### Finding a target minimum direct gap among crystals of two elements

The task is to find a crystal with a minimum direct gap of 3.71 eV, within 0.08 eV. There are 9 crystals of two elements to choose from. We calculate them one by one with PBE0@PBE in GPAW. Before these calculations, all structures had been relaxed with LDA.

The known values of the mean atomic mass are these:

```
candidate,structure,mean atomic mass (u)
ZnS,wurtzite,48.7
K2Se,antifluorite,52.4
Si3N4,P31c,20.0
HfS2,Pca2_1,80.9
GaP,wurtzite,50.3
Ta2O5,I4/mmm,63.1
SnO2,rutile,50.2
BP,zinc blende,20.9
Ge3N4,I-43d,39.1
```

The mean atomic mass helps us here. In earlier results for crystals of two elements, crystals with a higher mean atomic mass mostly had a smaller minimum direct gap. We begin with GaP and obtain 2.95 eV. This lies below the target. So we move to a lower mean atomic mass. ZnS has 48.7 u and gives 4.36 eV. This is too high. So we pick a crystal with a higher mean atomic mass: SnO2, with 50.2 u. It gives 3.69 eV. So this is the crystal we were looking for.